**Biaxial strain in the (100) plane as a control on the volume per atom of Zn11Cd (Pmm2)**

The aim is to find the biaxial strain in the (100) plane at which Zn11Cd (Pmm2) attains a volume per atom of 15.86 Å³, to within 0.01 Å³. Calculations with PBE in VASP provide the answer. Only the settings -0.5, 0, +0.5 and +1 % enter the calculations, so the answer must come from among them.

We begin at 0 % and obtain 15.66 Å³.
The current result is too low, and stretching a crystal usually gives it more volume. The next run therefore uses +0.5 % and yields 15.75 Å³.
The linear estimate from the last two runs points to about +1.11 %. We run the nearest available setting, +1 %, and obtain 15.86 Å³.
With this result inside the tolerance, the search concludes.